Exercise: search 11 films that contain germanium for an ionisation energy of 5.63 eV. The tolerance is 0.04 eV. We calculate one candidate at a time with LDA in VASP. The crystal structures were relaxed beforehand with PBE.

Earlier calculations give the band gap of each candidate. The table below lists these values.

| candidate | crystal structure | film | band gap (eV) |
|---|---|---|---|
| SiGe2Sn(001) | C2/m | 14.2 Å, H-capped | 0.348 |
| Si3GeC2(110) | C222_1 | 13.7 Å | 0.613 |
| Ge5Sn(110) | C2/m | 7.9 Å, H-capped | 1.206 |
| GeSnS2(010) | Cm | 7.9 Å | 0.973 |
| SiGe2Pb(100) | Pmn2_1 | 8.4 Å | 0.179 |
| Si2GeSn(11-20) | P3m1 | 4.1 Å, H-capped | 2.618 |
| Cu2GeS3(010) | Cc | 17.0 Å | 0.293 |
| Ge3Sn(11-20) | R3m | 8.5 Å, H-capped | 0.551 |
| SiGeO4(110) | C222_1 | 5.1 Å | 3.947 |
| SiGe2(100) | Pmn2_1 | 8.0 Å, H-capped | 1.146 |
| GeSn3(11-20) | P3m1 | 9.1 Å, H-capped | 0.556 |

We can use a trend found in earlier results for films that contain germanium. In these crystals, the ionisation energy is mostly higher where the band gap is larger. That guides our choice.

The first candidate is GeSnS2(010). Its ionisation energy comes out as 5.00 eV.

This is too low. So we choose a crystal with a larger band gap: Ge5Sn(110), with 1.206 eV. It gives 4.96 eV.

With Ge5Sn(110), the search took a step backwards. The band gap is evidently not the only influence. We keep searching. We are below the target. We therefore move to a larger band gap. The candidate Si2GeSn(11-20) has 2.618 eV and gives 5.60 eV.

The value matches the target within the tolerance. This crystal is the one sought, found after three runs.